Target: a volume per atom of 18.18 Å³, within 0.30 Å³. Candidates: 14 crystals that contain strontium. I calculate them one by one with LDA, in the unnamed code.

The table gives the known mean atomic mass of every candidate.

<table>
<tr><th>candidate</th><th>structure</th><th>mean atomic mass (u)</th></tr>
<tr><td>SrCaZr4Sn2O12</td><td>I4/mmm</td><td>46</td></tr>
<tr><td>BaSrHf2O6</td><td>R3m</td><td>68</td></tr>
<tr><td>Sr6MgCdIr2O12</td><td>R32</td><td>56</td></tr>
<tr><td>SrTaNb2O6</td><td>Amm2</td><td>55</td></tr>
<tr><td>SrRu2O6</td><td>P-31m</td><td>43</td></tr>
<tr><td>SrCaHf4Sn2O12</td><td>I4/mmm</td><td>64</td></tr>
<tr><td>SrNbAsS6</td><td>P312</td><td>50</td></tr>
<tr><td>SrZrAl2O6</td><td>I-42m</td><td>33</td></tr>
<tr><td>Sr2TiNbO6</td><td>P4/mmm</td><td>41</td></tr>
<tr><td>SrEuCuO4</td><td>I4mm</td><td>52</td></tr>
<tr><td>Sr2HfNbO6</td><td>P4/mmm</td><td>54</td></tr>
<tr><td>SrBiClO2</td><td>Cmcm</td><td>73</td></tr>
<tr><td>SrVNiAs2</td><td>I-4m2</td><td>69</td></tr>
<tr><td>BaSrTi2O6</td><td>Amm2</td><td>42</td></tr>
</table>

Previous results for crystals that contain strontium link mean atomic mass and volume per atom. Those with a higher mean atomic mass mostly have a larger volume per atom, and I choose on that basis.

SrCaZr4Sn2O12 comes first. It gives 13.83 Å³. Below target. The next choice is SrCaHf4Sn2O12, with a higher mean atomic mass of 64 u, giving 13.54 Å³. Against expectation, SrCaHf4Sn2O12 ends up further from the target. Other things besides the mean atomic mass matter. I carry on. To raise the value, a crystal with a higher mean atomic mass is needed. SrBiClO2, with 73 u, gives 18.63 Å³. Linear estimate: the target lies near a mean atomic mass of 72 u. The closest remaining candidate is SrVNiAs2 (69 u), which gives 18.26 Å³. That matches 18.18 Å³, so the search ends here.